Which of the crystals of three elements has the bulk modulus I need

Among 16 crystals of three elements, I wanted one with a bulk modulus of 75.1 GPa, to within 10.0 GPa. The bulk modulus was calculated with MACE-MPA-0 in MACE for one candidate at a time. For each candidate, the volume per atom from earlier calculations is as follows.

| candidate | structure | volume per atom (Å³) |
|---|---|---|
| AlGa2Sb3 | P3m1 | 29.8 |
| LiAgTe | half-Heusler | 24.3 |
| PtIrMo6 | Pm-3 | 15.5 |
| Al2NiS4 | C2/m | 16.7 |
| TaAlO4 | I4_1/amd | 11.0 |
| SrHfSe3 | cubic perovskite | 28.0 |
| MgCdO2 | P-4m2 | 14.5 |
| Sn3Se2S | P-3m1 | 26.8 |
| ZrGeO4 | Pmc2_1 | 12.1 |
| Zr5Al2C3 | R-3m | 16.5 |
| InAgO | P4/mmm | 17.3 |
| Si2Ge3Pb | C222_1 | 24.6 |
| WGeSn | C2/m | 17.2 |
| Ta5NbC3 | Cm | 13.9 |
| W4MoC5 | Cm | 10.2 |
| B2AsP | P-4m2 | 12.7 |

Earlier results for crystals of three elements show that those with a larger volume per atom mostly have a lower bulk modulus. I used this to guide the choice.

I began with TaAlO4 and got 236.2 GPa. That is too high, so next is a crystal with a larger volume per atom: InAgO, with 17.3 Å³. It gives 82.7 GPa. That matches the target of 75.1 GPa within the tolerance, so this crystal is the one, found after two runs.